### Selection by formation energy among crystals that contain cadmium

Among 11 crystals that contain cadmium, one with a formation energy of −0.871 eV/atom, within 0.050 eV/atom, is sought. Candidates are calculated one at a time with LDA in CP2K 2026.2.

The table gives the mean atomic mass, already known, for every candidate.

\begin{tabular}{lr}
\hline
candidate & mean atomic mass (u) \\
\hline
Ti3CdC (Pm-3m) & 53.6 \\
Zn4CdS5 (I-4m2) & 53.4 \\
CdSnTe2 (R-3m) & 121.6 \\
CdGeI2O2 (Pmm2) & 78.5 \\
CdHgTeSe (Pmm2) & 129.9 \\
Cd6SbAs3 (R-3m) & 102.1 \\
Ga5Cd (P-6m2) & 76.8 \\
Zn3CdS4 (P3m1) & 54.6 \\
Cd6SeS5 (P3m1) & 76.1 \\
CdAgAsO4 (Cmcm) & 51.3 \\
ZnCd2Br4F2 (I4/mmm) & 72.0 \\
\hline
\end{tabular}

In earlier results for crystals that contain cadmium, the formation energy is mostly higher where the mean atomic mass is higher. Candidates are chosen accordingly. First candidate: CdHgTeSe, giving −0.296 eV/atom. Since the value is too high, the search moves to a lower mean atomic mass: Cd6SbAs3 (102.1 u), giving 0.159 eV/atom. The result for Cd6SbAs3 goes the wrong way, showing that mean atomic mass is not all that counts. The search continues. To bring the value down, CdAgAsO4 with a lower mean atomic mass (51.3 u) is calculated next: −1.085 eV/atom. A straight line through the last two results puts the target at a mean atomic mass of about 60.0 u. Of those left, Zn3CdS4 comes nearest (54.6 u) and gives −0.850 eV/atom. The result is within the tolerance, and this crystal is the one sought.